Tuning the band gap of BN (Fmm2) through the number of layers

For BN (Fmm2), where does the band gap hit 5.26 eV, to within 0.05 eV, as we vary the number of layers? We find out with r2SCAN in VASP. The starting point is a set of structures relaxed with rev-vdW-DF2, a different method from the one behind these results. We're limited here, because the only settings available for a run are 1, 2, 3 and 4 layers.

First we try 3 layers. That gives 4.39 eV.

We're too low, and we need a second point to see the trend, so we run at 1 layer. The result is 5.25 eV. So we have hit the target of 5.26 eV within the tolerance, and it took two runs in total.